For LiCr2InF8 (I422), I'm looking for the biaxial strain in the (001) plane that gives a mean nearest-neighbour distance of 2.076 Å ± 0.001 Å, using CHGNet 0.3.0 in the chgnet package. Calculations were possible at -2.4, -1.2, 0, +1.2 and +2.4 %, and at no other settings.

At 0 % the result is 2.072 Å. Stretching a crystal usually moves its atoms apart. Given that the value is too low, +2.4 % is the sensible next setting, and it gives 2.076 Å. Close enough to the target of 2.076 Å. Done after two runs.